Among 13 crystals that contain scandium, we look for an effective hole mass of 0.62 mₑ, allowing 0.06 mₑ. Candidates are calculated one after another with PBEsol in VASP.

From earlier calculations, the candidates have the following values of band gap.

```
candidate,structure,band gap (eV)
LuYSc2O6,Imm2,3.349
YScAl4N6,Pm,1.191
Sc2GaInB2N6,C2,1.641
LaScCdO4,I4mm,0.891
LaScO3,R32,3.709
Sc2HfSiO7,Cm,4.546
LaScPbO4,I4mm,2.040
ScBN2,Pmn2_1,0.710
Sc2Zn2CdO6,R3m,1.391
MgSc2GeO6,P2_1/c,4.385
YSc3Si6N8O6,Cm,2.453
ScGaN2,I4_1/amd,1.451
Y2Sc2GaN5,Cm,0.620
```

For crystals that contain scandium, earlier results suggest that the effective hole mass is mostly larger where the band gap is larger, and the search follows this trend. The first result, for LaScPbO4, is 0.86 mₑ. To bring the value down, the search moves to a smaller band gap and takes Sc2GaInB2N6 (1.641 eV), which gives 1.89 mₑ. Against expectation, Sc2GaInB2N6 moved the result away from the target. The band gap is clearly only part of the picture, and we continue. To bring the value down, the search moves to a smaller band gap and takes Y2Sc2GaN5 (0.620 eV), which gives 0.62 mₑ. This crystal is the one we were looking for, and the search ends here after three runs.